Using r2SCAN in the unnamed code, candidates from 12 crystals that contain cadmium are calculated one after another until one has a transverse speed of sound of 1.842 km/s, within 0.060 km/s. The candidates and their known mean atomic masses:

```
candidate	mean atomic mass (u)
Cd2HgS3 (P3m1)	86.9
CdPbS2 (C2/m)	95.9
CdSnO3 (R3c)	55.8
GaCdCuS3 (Cm)	57.0
Y3CdN (Pm-3m)	78.6
Cd3HgTe2SeS (Cm)	113.0
K2ZnCdP2 (P-6m2)	53.0
MgCd5Se3S3 (P3m1)	76.6
ZnGa2CdCu2S6 (P1)	53.1
MgCdSe2 (P-4m2)	73.7
YCd4BiO4 (P4/mmm)	81.2
Al2CdTe4 (P-42m)	96.7
```

Earlier results show a pattern for crystals that contain cadmium. Those with a higher mean atomic mass mostly have a lower transverse speed of sound, which guides the next pick.

The search starts with K2ZnCdP2, which gives 2.717 km/s. That is too high, so a crystal with a higher mean atomic mass is next: Y3CdN, at 78.6 u. It gives 3.340 km/s. Y3CdN goes the wrong way despite its mean atomic mass. Other factors count too, and the search continues. Next, Cd3HgTe2SeS was chosen for its higher mean atomic mass of 113.0 u, since the previous value was too high. It yields 1.530 km/s. Too low. Next comes Al2CdTe4, with a lower mean atomic mass of 96.7 u, giving 1.890 km/s. This is the crystal that was sought, and the search ends.